Searching crystals that contain caesium for a chosen minimum direct gap

The goal was to find, among 15 crystals that contain caesium, a crystal with a minimum direct gap of 4.1 eV, give or take 0.2 eV. Candidates were calculated one by one with PBE in FLEUR MaX-R8.1.

Before the search, the mean atomic mass was on hand for all candidates:

| candidate | mean atomic mass (u) |
|---|---|
| CsAlTeSe (Fmmm) | 92 |
| Cs3Sb (Fm-3m) | 130 |
| CsRb3Br2F2 (I4/mmm) | 73 |
| Cs2LiYCl6 (Fm-3m) | 57 |
| CsAg3O2 (P-3m1) | 81 |
| CsBr (CsCl type) | 106 |
| CsKF2 (P4/mmm) | 53 |
| Cs2NaInF6 (Fm-3m) | 52 |
| CsPbBr3 (cubic perovskite) | 116 |
| CsI (CsCl type) | 130 |
| Cs2SnI6 (Fm-3m) | 127 |
| Cs2IF (R-3m) | 103 |
| CsBa2AsBr2 (P-6m2) | 107 |
| Cs3BrCl2 (Immm) | 92 |
| CsInTeSe (Fmmm) | 114 |

Earlier results for crystals that contain caesium showed that those with a higher mean atomic mass mostly had a smaller minimum direct gap, and this guided the choice. The calculation for CsInTeSe, the first candidate, gave 1.5 eV. Too low, and the search moved to a lower mean atomic mass, choosing CsRb3Br2F2 (73 u), which gave 4.1 eV. The match was close enough to 4.1 eV, and the search among the crystals ended with this one.